The energy above the undeformed crystal of ZnF2 (rutile) is to be brought to 3.9 meV/atom, within 0.2 meV/atom, by a suitable choice of uniaxial strain along x. The calculations use PBE in the unnamed plane-wave code. For this question the available settings are -3, -2.4, -1.8, -1.2 and -0.6 %. No other values can be computed.

The first run, at -0.6 %, gives 0.2 meV/atom.

It is known that the energy rises as the crystal is deformed further. As the value obtained so far is too low, the search moves to -1.8 %, and the result there is 1.4 meV/atom.

That step was in the right direction but too small, and the next run is at -2.4 %. It yields 2.5 meV/atom.

The last step went the right way but not far enough, so the next run is at -3 %, further on. It gives 3.9 meV/atom.

Since this falls within the tolerance, the search is complete after four runs.